Density of SiGeO4 (P2_1/c) as a function of biaxial strain in the (010) plane

This section searches for the biaxial strain in the (010) plane that gives SiGeO4 (P2_1/c) a density of 5.07 g/cm³, with a tolerance of 0.01 g/cm³. All runs use rigid-ion Morse, as implemented in LAMMPS 22 Jul 2025. Calculations are available only at -2.4, -1.2, 0, +1.2 and +2.4 %.

The first run, at 0 %, gives 5.14 g/cm³.

So far the value is too high. The next setting, +1.2 %, is chosen on the side indicated by the fact that stretching a crystal usually lowers its density, and it gives 5.07 g/cm³.

With this result inside the tolerance, the search is complete after two runs.